## Screening crystals that contain caesium by longitudinal speed of sound

Which of 10 crystals that contain caesium has a longitudinal speed of sound of 2.611 km/s, within 0.050 km/s? To find out, I calculated the longitudinal speed of sound of the candidates one at a time with PET-OMAD-S in UPET 0.3.1. For all candidates the mean atomic mass was already available, as follows:

\begin{tabular}{lrr}
\hline
candidate & structure & mean atomic mass (u) \\
\hline
Cs2Ag2Br3Cl3 & Fmm2 & 82.8 \\
Cs3KF4 & Pm-3m & 64.2 \\
CsI & rock salt & 129.9 \\
CsScSe2 & R-3m & 84.0 \\
CsKS2 & P-62m & 59.0 \\
CsRbH2 & P4/mmm & 55.1 \\
Cs4SnTeS3 & R3m & 97.1 \\
Cs5KS6 & Amm2 & 74.7 \\
Cs3RbBr4 & Pm-3m & 100.5 \\
CsPbI2Cl & P4/mmm & 125.9 \\
\hline
\end{tabular}

In earlier results for crystals that contain caesium, the mean atomic masses and longitudinal speeds of sound mostly move in opposite directions, a higher mean atomic mass going with a lower longitudinal speed of sound. I used this when choosing among the candidates.

For Cs5KS6, the first candidate, the result was 2.699 km/s. The result being too high, the next candidate was Cs2Ag2Br3Cl3, which has a higher mean atomic mass (82.8 u). It gave 2.618 km/s. This is the crystal sought. The search took two runs in total.